We searched for the pressure that brings the band gap of Cs2InAgCl6 (Fm-3m) to 0.78 eV within 0.01 eV, using WC in Elk 10.4.9. Structures were relaxed beforehand with PBE. No setting other than 0, 0.5, 1, 1.5 and 2 GPa can be run.

Starting at 0 GPa, we obtain 0.88 eV. Since the first run was already at an end of the range and came out too high, all remaining settings lie on one side. 0.5 GPa is next and gives 0.85 eV. A straight line through the last two runs reaches the target near 1.67 GPa. The nearest available setting, 1.5 GPa, gives 0.80 eV. From a straight line through the last two runs, the estimate is 1.90 GPa. The run at 2 GPa, nearest to it, gives 0.78 eV. The target, 0.78 eV, is met within tolerance, and the search ends.